A wanted volume per atom for NiPd2PtSi4 (Pm): finding the right biaxial strain in the (001) plane

For NiPd2PtSi4 (Pm), a volume per atom of 14.237 Å³ is wanted, with a tolerance of 0.020 Å³. The biaxial strain in the (001) plane is changed from run to run, and the volume per atom is calculated each time with PET-OMat-S in UPET 0.3.1. For this question, the settings at which runs can be carried out are -2.4, -1.6, -0.8 and 0 %, and no others.

A value of 14.431 Å³ is found in the first run, which is made at 0 %.

So far the result is too high. It is known that stretching a crystal usually gives it more volume. Accordingly, −1.6 % is tried next, and 14.227 Å³ is obtained.

The target is therefore met within the tolerance, and the search ends here after two runs.

When the results of the runs are interpolated, a setting of about −1.522 % is found for exactly 14.237 Å³.